Target: a density of 2.116 g/cm³ for KMgP (P4/nmm), within 0.008 g/cm³. Setting: biaxial strain in the (110) plane. Method: PBE in CP2K 2026.2. The available settings are limited to -4.5, -3, -1.5 and 0 %.

At 0 %, the first result is 2.018 g/cm³. The current value is too low. It is known that stretching a crystal usually lowers its density, so −3 % is the sensible next setting. It gives 2.117 g/cm³. That is within tolerance of the target, so the search stops here after two runs.